Target: a mean nearest-neighbour distance of 1.880 Å for GeO2 (rutile), within 0.001 Å. The setting varied is shear strain between [001] and [110], and the mean nearest-neighbour distance is calculated with PBEsol using VASP 6.6.1. Runs are available only at 0, +1.5, +3 and +4.5 %.

Run 1 was made at 0 % and gave 1.885 Å.

Too high at the extreme setting means every candidate left lies on one side of it. The next run uses +1.5 % and returns 1.880 Å. That is within tolerance of the target, so the search stops here.